**The density of crystals of space group P4/mmm that contain oxygen compared with a target value**

Using WC in SIESTA 5.4.2, we calculate the density of 13 crystals of space group P4/mmm that contain oxygen one by one until one reaches 5.376 g/cm³, within 0.100 g/cm³.

The mean atomic mass of each candidate is already known and is listed in the table below.

| candidate | mean atomic mass (u) |
|---|---|
| Ba2MnCoO5 | 52 |
| Sr2MnCoO5 | 41 |
| Sr2NbPbO6 | 57 |
| BaCaNb2O6 | 46 |
| Ba2TiPbO6 | 63 |
| CaFeO2 | 32 |
| Na2TiWO6 | 37 |
| Ba2HfTiO6 | 60 |
| Ba2ZrPbO6 | 67 |
| LaTaPb2O6 | 83 |
| Sr2TiVO6 | 37 |
| InAuO | 109 |
| Ba2HfPbO6 | 76 |

To choose among the candidates, we use what earlier results for crystals of space group P4/mmm that contain oxygen show: a higher mean atomic mass mostly comes with a higher density.

We begin with CaFeO2. Its density comes out as 4.633 g/cm³.

Because this is too low, we try BaCaNb2O6, which has a higher mean atomic mass (46 u), and obtain 5.808 g/cm³.

A linear estimate from the last two results places the target near a mean atomic mass of 41 u. The closest remaining candidate is Sr2MnCoO5, at 41 u. It gives 5.640 g/cm³.

The value is too high. A lower mean atomic mass should help, so Na2TiWO6 (37 u) is next. Its result is 5.368 g/cm³.

The search ends with this crystal, after four runs.